Calculations with SevenNet-0 in SevenNet 0.13.0 are used to determine the share of Zn replaced by Mg at which the mean nearest-neighbour distance of ZnO (rock salt) equals 2.1529 Å, within a tolerance of 0.0030 Å. The setup permits calculations at 0, 25, 50, 75 and 100 %, and no other values can be chosen.

We begin at 75 % and obtain 2.1391 Å. This lies below the target. A second run at 25 % is needed to establish the direction, and it gives 2.1591 Å. The last two runs suggest, by a linear estimate, a setting of about 41 %. The closest one available is 50 %, and it yields 2.1461 Å. The settings 25 % and 50 % are neighbours, and the target of 2.1529 Å lies between their results, but neither result is within the tolerance. The closer of the two is 25 %, with 2.1591 Å. A straight line between the two results reaches the target at about 37 %.